## Reaching a set ionisation energy in SiGe (zinc blende) by changing the thickness of a hydrogen-capped film with (110) faces

The question is at which thickness of a hydrogen-capped film with (110) faces the ionisation energy of SiGe (zinc blende) reaches 4.68 eV, within 0.02 eV. We answer it with PBEsol calculations in VASP. The settings we can actually compute are 3.9, 5.9, 7.9 and 9.8 Å, and no others.

Run one, at 3.9 Å: 4.96 eV.

The first run used an end of the available range and gave a value above the target. Only settings on one side remain, so 5.9 Å is run next. It gives 4.67 eV. The result matches 4.68 eV within the tolerance, which ends the search after two runs.